Finding the share of Ga replaced by Ge that gives ZrGa6W (C2/m) a set lattice parameter a

Question: at which share of Ga replaced by Ge does the lattice parameter a of ZrGa6W (C2/m) reach 9.595 Å, within 0.006 Å? Answered with PBE calculations in GPAW. Only the settings 0, 5.56, 8.33 and 16.67 % are open for runs.

At 0 % the calculation gives 9.643 Å. First run at an extreme setting: the value is too high. All remaining settings lie on one side of it. Next is 8.33 %, with a result of 9.557 Å. Drawing a straight line through the last two results gives about 4.6 %. 5.56 % is the nearest setting and yields 9.592 Å. This meets the target within the tolerance, and no further runs are needed.

Runs, in the order made:

\begin{tabular}{lr}
\hline
share replaced (\%) & a (Å) \\
\hline
0 & 9.643 \\
8.33 & 9.557 \\
5.56 & 9.592 \\
\hline
\end{tabular}